The task is to find the biaxial strain in the (001) plane that brings the strain normal to the plane of MnFeNi3Pt3 (P-4m2) to 1.71 %, within 0.30 %. Each run is a calculation with PBE in VASP 6.6.1. Only the settings -3, -1.5, +1.5 and +3 % are available for the calculations.

At +1.5 %, the calculation gives −1.66 %.

Physics helps here: a crystal that is stretched in a plane usually gets thinner across it. The current value is too low. So we move to −3 %. Its result is 3.27 %.

A linear estimate from the last two runs gives about −1.6 %. The nearest setting we can use is −1.5 %. There the value is 1.64 %.

This is within the tolerance. The search ends here.